The search concerns NaCl (rock salt): which biaxial strain in the (001) plane gives a strain normal to the plane of -0.483 %, within 0.050 %? It is carried out with LDA in SIESTA 5.4.2. Only the settings -1.5, -0.75, +0.75 and +1.5 % can be used for runs.

A first run at +0.75 % gives -0.254 %. So far the result is too high. It is known that a crystal that is stretched in a plane usually gets thinner across it. The next setting was therefore +1.5 %, which gave -0.496 %. This result lies within the tolerance, so no further runs are needed. Total: two runs. Interpolation between runs puts exactly -0.483 % at about +1.460 %.